Here we search for the pressure that gives Ni (fcc) a density of 9.843 g/cm³, to within 0.020 g/cm³. The calculations are done with PBEsol, using SIESTA 5.4.2. Only the following settings are open to us for calculations: 0, 3, 6 and 12 GPa. Any answer must come from one of these.

The first run, at 0 GPa, gives 9.336 g/cm³. The value so far is too low. We know that pressure raises the density, so the next setting should lie on the side this points to. We try 3 GPa, which gives 9.490 g/cm³. The last two runs define a straight line, and that line reaches the target near 9.9 GPa. The closest setting on offer is 12 GPa. It gives 9.829 g/cm³. That result lies within the tolerance, and we can stop here. The search took three runs.